This search looks among 10 crystals that contain gallium for one whose band gap is 1.35 eV within 0.06 eV, calculating candidates one by one with PBEsol in VASP.

The table below gives the known mean atomic mass of each candidate.

| candidate | structure | mean atomic mass (u) |
|---|---|---|
| ZnGa2 | fluorite | 68 |
| Sc2AlGaN4 | Cm | 30 |
| MgZnGa2In2O8 | Pm | 42 |
| Al5Ga3Au4 | P-43m | 94 |
| YGaSbP | Pmm2 | 78 |
| AlGa6InAs4P4 | P1 | 61 |
| AlGaInP3 | P1 | 51 |
| Al3GaB2P6 | P31m | 30 |
| YZnGaO4 | R3m | 41 |
| GaCuC | half-Heusler | 48 |

Previous results for crystals that contain gallium suggest that their band gap mostly falls as the mean atomic mass rises, being smaller where the mean atomic mass is higher. This relation guided which candidates were tried.

The first candidate is YZnGaO4, whose band gap comes out as 2.29 eV. The result is above the target, so ZnGa2, with a higher mean atomic mass of 68 u, is calculated next and gives 0.00 eV. Following a linear estimate of about 52 u for the mean atomic mass, we choose AlGaInP3, the closest remaining candidate at 51 u, and obtain 1.35 eV. That places it within the tolerance, and the search concludes after three runs.